At which biaxial strain in the (010) plane does the minimum direct gap of RbHO (P2_1/m) come to 5.01 eV, within 0.01 eV? Calculations with HSE06, run in VASP, are used to find out. The geometries come from an earlier relaxation with PBEsol. Results can only be obtained for -0.75, 0, +0.75 and +1.5 %.

Starting at 0 %, the result is 5.06 eV.

Too high, but with only one point the direction is unclear. A second run at +0.75 % gives 5.01 eV.

This meets the target within the tolerance, so the search is complete after two runs.